We looked for a crystal among 12 crystals of space group Cc whose maximum zone-centre phonon frequency without LO shift is 948.53 cm⁻¹, within 30.00 cm⁻¹, calculating one candidate at a time using PBEsol in the unnamed plane-wave code.

The bulk modulus of each candidate is known from earlier calculations and listed below.

```
candidate    bulk modulus (GPa)
Al2TeSeS                     26
Ge2SnN4                     137
MgAg2SnTe3S                  42
Ca2MgSe3                     37
CuGe2As3                     72
SiSnN2O                      70
ZrSiN2O                     130
BeCd2Se3                     59
HfSiN2O                     139
TiGeN2O                      83
Ge2SiN4                     216
TiSiN2O                     108
```

Earlier results for crystals of space group Cc show that those with a higher bulk modulus mostly have a higher maximum zone-centre phonon frequency without LO shift. This guides the choice of the next candidate.

1. A first calculation for Al2TeSeS yields a maximum zone-centre phonon frequency without LO shift of 455.14 cm⁻¹.
2. Below the target, so the search turns to a higher bulk modulus. For TiSiN2O, with a bulk modulus of 108 GPa, the result is 946.93 cm⁻¹.

So this is the crystal we were after, and no further candidates need checking.